### The ionisation energy of films with (100) faces: selecting a candidate with a desired value

Among 10 films with (100) faces, a crystal is sought with an ionisation energy of 5.93 eV, within a tolerance of 0.20 eV. The ionisation energy of each candidate is calculated in turn with HSE06@PBE, using GPAW. Relaxation of the crystal structures was carried out in advance with LDA. For each candidate, the band gap has been determined in earlier calculations. These values are collected below.

```
candidate	crystal structure	film	band gap (eV)
Li3AlGa2O6(100)	C2/m	4.3 Å	3.9
TaAlO4(100)	I-4m2	7.6 Å	5.1
GeO2(100)	rutile	11.0 Å	4.0
ZnGeN2(100)	Pna2_1	8.1 Å	2.3
MgGeN2(100)	Pna2_1	13.7 Å	2.8
GaAlP2(100)	P-4m2	5.8 Å	1.1
GaTlSe2(100)	I4/mcm	3.9 Å	1.5
RbGaF4(100)	I-4m2	14.8 Å	7.1
AlGaO3(100)	C2/m	5.8 Å	5.1
SiPbO4(100)	Pmn2_1	6.0 Å	1.8
```

For films with (100) faces, earlier results suggest that a larger band gap usually accompanies a higher ionisation energy, and the candidates are chosen with this in mind. ZnGeN2(100) is calculated first and gives 6.36 eV. Being too high, this value points to a crystal with a smaller band gap. GaTlSe2(100), with 1.5 eV, is calculated next and gives 5.93 eV. Accordingly, this is the crystal that was looked for, and no further candidates need be examined.